# On the pressure required for a chosen lattice parameter a in Zr2Fe2AsI (R3m)

The task is to determine the pressure that brings the lattice parameter a of Zr2Fe2AsI (R3m) to 4.172 Å ± 0.004 Å, by calculations with PBE in GPAW 26.7.0. Only the settings 0, 2.5, 5 and 10 GPa can be computed.

Run one is made at 10 GPa and gives 4.135 Å.

The value so far is too low. Since pressure usually shortens the lattice parameters, the next setting is 5 GPa. It gives 4.175 Å.

With the target at 4.172 Å, the result falls within the tolerance. The search therefore stops.